The aim was to find the pressure that brings the density of InBiSb2Te6 (R3m) to 7.058 g/cm³, within 0.020 g/cm³. The calculations used LDA in CP2K 2026.2. Only the settings 0, 0.5, 1 and 2 GPa can be computed.

The starting point was 2 GPa, which gave 7.374 g/cm³. So far the result is too high. It is known that pressure raises the density. The search therefore moves to 0.5 GPa. There the value is 7.156 g/cm³. Drawing a straight line through the last two results gives about -0.17 GPa for the target. The closest setting available, 0 GPa, gave 7.070 g/cm³. This lies within the tolerance of the target value. No further runs are needed.